The task is to find, among 14 crystals of four elements, one with a formation energy of −2.722 eV/atom within 0.100 eV/atom. Candidates are calculated one after another using PBEsol in SIESTA.

For every candidate, the mean atomic mass is already known and is given in the following table.

| candidate | structure | mean atomic mass (u) |
|---|---|---|
| TiAl2Mo3C2 | P3m1 | 51.71 |
| HfSi2SnO8 | P-1 | 40.11 |
| MgGeSeS | R3m | 51.99 |
| RbNb4O5F | P4/mmm | 50.55 |
| B5Sb2AsN2 | C2 | 40.05 |
| Li4GaAu2Pb | R3m | 87.33 |
| RbGaSeO | Pmm2 | 62.54 |
| Li2La2Si2Sn | Cmc2_1 | 66.65 |
| AlCoNiPt | Pmm2 | 84.92 |
| Ca2VFeO6 | P4/mmm | 28.29 |
| CoNi4AgSn2 | R3m | 79.87 |
| MnFeNi3Pd3 | Amm2 | 75.77 |
| KYCuO3 | Imm2 | 39.92 |
| MgTi4NiO8 | F-43m | 28.75 |

Among crystals of four elements, a higher mean atomic mass has mostly gone with a higher formation energy in earlier results. This helps us decide which candidate to try.

The search begins with MnFeNi3Pd3, for which the result is −0.088 eV/atom.

This is too high, so the next candidate should have a lower mean atomic mass: Ca2VFeO6, with 28.29 u. It gives −2.688 eV/atom.

The target of −2.722 eV/atom is met within the tolerance, so this is the crystal we wanted.